We determine the thickness of a film with (010) faces at which the density of states near the Fermi level of WMo (Cmmm) reaches 0.73 states/eV per atom to within 0.01 states/eV per atom, using PBE calculations in PySCF. The calculations employ structures relaxed in advance with PBEsol. No settings other than 4.4, 6.7, 8.9 and 11.1 Å were included in the calculations.

The first calculation, at 8.9 Å, gives 0.80 states/eV per atom.

As the result lies above the target and the direction of change is not yet known, a second calculation is carried out at 11.1 Å. It gives 0.73 states/eV per atom. Agreement with 0.73 states/eV per atom is thus achieved within the tolerance, concluding the search after two runs.